At what biaxial strain in the (111) plane does the density of ZnS (zinc blende) come to 4.264 g/cm³, within 0.010 g/cm³? This is settled by calculations with Quantum ESPRESSO 7.5 using PBEsol. In practice this question can only be addressed at -2, -1, 0, +1 and +2 %, since these are the only settings at which runs are possible.

Starting at 0 %, one obtains 4.212 g/cm³. The result so far was too low, and since stretching a crystal usually lowers its density, the next run used -2 %, which gave 4.322 g/cm³. A linear estimate based on the two latest runs gives roughly -0.9 %, and the calculation at the closest available setting, -1 %, returns 4.266 g/cm³. As this result falls within the tolerance around the target of 4.264 g/cm³, the search stopped at this point.